The question is this. At which biaxial strain in the (0001) plane does the volume per atom of Cu3Au3Sn2 (P-6m2) reach 17.61 Å³, within 0.02 Å³? Calculations with PET-OMat-S in UPET will answer it. Runs are possible at -1, 0, +1 and +2 %, and at no other setting.

We begin at 0 %. The result is 17.48 Å³. The current value is too low. We recall that stretching a crystal usually gives it more volume. This points to +2 % as the next setting, and the calculation gives 17.75 Å³. On a linear estimate, the target lies at about +1.0 %. The nearest setting we can use is +1 %. There the value is 17.61 Å³. This is within the tolerance. No further run is needed.